### Setting the strain along [001] under uniaxial stress to reach a wanted volume per atom for MnFeCo3Ni3 (P4mm)

In this exercise we ask at which strain along [001] under uniaxial stress the volume per atom of MnFeCo3Ni3 (P4mm) reaches 10.94 Å³, within 0.01 Å³. We answer it with CHGNet 0.3.0 calculations in the chgnet package. For this exercise, a calculation can be done at 0, +1.5, +3 and +4.5 %, but not in between or beyond these values.

Our first try is at 0 %, and it comes out at 10.92 Å³. With the result too low, we use a piece of physics: stretching a crystal usually gives it more volume. That puts the next setting at +1.5 %, and the calculation gives 10.95 Å³. That is close enough to the target of 10.94 Å³, and we can stop.